### Dependence of the density of TaCd3 (Cu3Au type) on the biaxial strain in the (001) plane

At what biaxial strain in the (001) plane does the density of TaCd3 (Cu3Au type) come to 11.157 g/cm³, within 0.010 g/cm³? To find out, calculations were run with r2SCAN in VASP 6.6.1. Calculations are available only at the settings -1, -0.5, 0, +0.5 and +1 %.

A first calculation at 0 % gives a value of 11.102 g/cm³. It is established that stretching a crystal usually lowers its density. Since the value so far is too low, the search moved to -1 %, where the calculation gave 11.211 g/cm³. From the last two runs, a linear estimate puts the target at roughly -0.50 %. At -0.5 %, the nearest setting available, the result is 11.154 g/cm³. The result falls within the tolerance, which ends the search after three runs.